Using rev-vdW-DF2 in VASP, I searched for the pressure at which FeBN2 (P-3m1) has a lattice parameter a of 2.571 Å, with a tolerance of 0.003 Å. Only a fixed set of settings was available for the calculations, namely 0, 2, 4 and 8 GPa, so the answer has to be one of these.

The first run, at 2 GPa, gives 2.607 Å. It is known that pressure usually shortens the lattice parameters. As the result up to this point was too high, this pointed towards 4 GPa, which gave 2.594 Å. A straight line through the last two runs reaches the target at about 7.5 GPa. The nearest available setting is 8 GPa, which gives 2.569 Å. This is within the tolerance, so the search ended here.